A target minimum direct gap for Mg4Si2GeSnN8 (P1) and the strain along [001] under uniaxial stress that yields it

This search concerns Mg4Si2GeSnN8 (P1). We want its minimum direct gap to come to 2.91 eV, within 0.01 eV, by choosing the strain along [001] under uniaxial stress. Each setting is calculated with PBEsol in VASP 6.6.1. Only a fixed set of settings is available. These are -2, -1, 0, +1 and +2 %.

At 0 %, the first run gives 2.86 eV.
The result is below the target. We do not yet know the direction. A second run at +2 % gives 2.79 eV.
Draw a straight line through the last two results. It meets the target near −1.4 %. The closest setting we can use is −1 %, which gives 2.89 eV.
A straight line through the last two runs reaches the target at about −1.6 %. The nearest available setting is −2 %. It gives 2.91 eV.
The tolerance is met. The search took four runs in total.

All runs just described are gathered in the table below. Read it from top to bottom to follow the order of the work.

```
strain (%)  minimum direct gap (eV)
0                              2.86
2                              2.79
−1                             2.89
−2                             2.91
```